HfO2 (Pca2_1): setting the volume per atom by varying the biaxial strain in the (010) plane

A volume per atom of 11.50 Å³, within 0.02 Å³, is targeted for HfO2 (Pca2_1) by varying the biaxial strain in the (010) plane. All runs were made in UPET with PET-OMat-S. The available settings are limited to 0, +0.8, +1.6 and +2.4 %.

The initial run was done at 0 % and yields 11.25 Å³.

The value so far is too low. Since stretching a crystal usually gives it more volume, the next run uses +1.6 %, which gives 11.50 Å³.

With this, the tolerance is satisfied and the search was stopped.